### Matching a set volume per atom within crystals of space group R3m

Which of the 10 crystals of space group R3m reaches a volume per atom of 22.867 Å³, within 0.700 Å³, follows from calculations with PBE in VASP, run for one candidate at a time.

Below, the table shows the mean atomic mass of each candidate, available beforehand.

```
candidate    mean atomic mass (u)
Mn2FeCuSb2                     79
AlGa3SbAsP2                    62
VSi6C7                         22
Al2In2BN5                      36
CaFe4CuO8                      32
Al3InSb4                       85
Si6Sn                          41
CuBS2                          35
Al4InN5                        29
AlIn3As4                       84
```

Among crystals of space group R3m, a higher mean atomic mass mostly goes with a larger volume per atom, according to earlier results. The search uses this to choose candidates.

Al3InSb4 comes first and gives 31.713 Å³. Since the value lies above the target, the search picks AlGa3SbAsP2, whose mean atomic mass of 62 u is lower. It gives 23.713 Å³. Too high. A candidate with a lower mean atomic mass follows, namely Si6Sn at 41 u, and yields 22.378 Å³. The crystal therefore fits the target, which ends the search.